Finding the strain along [001] under uniaxial stress that gives Zn7HgTe7Se (Pm) the minimum direct gap we want

Our task is to find the strain along [001] under uniaxial stress at which Zn7HgTe7Se (Pm) has a minimum direct gap of 0.99 eV, within 0.01 eV. We shall do this by running r2SCAN calculations in GPAW 26.7.0. Runs are possible at -2, -1, 0, +1 and +2 %, and at no other settings in between or beyond these.

Starting at 0 %, we obtain 1.01 eV. Since the result is too high and one point tells us nothing about the direction, we add a run at +2 %. This gives 0.91 eV. The target lies between the results at 0 % and +2 %, so we try +1 %, which lies between them. It gives 0.96 eV. The search stops here without a setting that works. For 0 % and +1 %, which sit side by side among the available settings, the results lie either side of 0.99 eV but both fall outside the tolerance. The better of the two is 0 %, at 1.01 eV. A straight line between them crosses the target at about +0.4 %.